Among 12 crystals of space group Pnma, we seek one with a band gap of 4.643 eV (within 0.300 eV). Candidates are calculated singly, with HSE06@PBE in GPAW, until one meets this. The calculations use structures that had previously been relaxed with PBE. The candidates, with their known mean atomic mass, are listed in the following table.

| candidate | mean atomic mass (u) |
|---|---|
| BaF2 | 58.4 |
| KNaSe | 47.0 |
| BiSeCl | 107.8 |
| BaCl2 | 69.4 |
| YAlO3 | 32.8 |
| WPb2O5 | 84.8 |
| BaI2 | 130.4 |
| SrI2 | 113.8 |
| TlAgTe | 146.6 |
| SrF2 | 41.9 |
| BaBr2 | 99.0 |
| Al2SiO5 | 20.3 |

Within crystals of space group Pnma, earlier calculations suggest that a higher mean atomic mass usually comes with a smaller band gap. That tendency guides which candidate is tried next.

The search begins with BaCl2, for which the calculation gives 6.444 eV.

The result is above the target. We therefore move to a higher mean atomic mass and take BaBr2 (99.0 u), which gives 5.547 eV.

The last two results, taken on a straight line, point to a mean atomic mass of about 128.8 u. We therefore take BaI2, whose mean atomic mass of 130.4 u is nearest, and obtain 4.401 eV.

This crystal meets the requirement, and the search is complete.